## Finding the pressure that sets the density of Si5GeN8 (I-4)

We look for the pressure at which Si5GeN8 (I-4) has a density of 4.082 g/cm³, within 0.009 g/cm³. The runs use PBEsol in Quantum ESPRESSO. The available settings are 0, 4, 8 and 12 GPa. No other settings can be run.

We start at 4 GPa. The result is 3.962 g/cm³. The value so far is too low. Since pressure raises the density, the next setting is 8 GPa. It gives 4.021 g/cm³. The linear estimate is about 12.1 GPa. We use 12 GPa, the nearest setting, and obtain 4.078 g/cm³. That is close enough to 4.082 g/cm³. The search stops after three runs.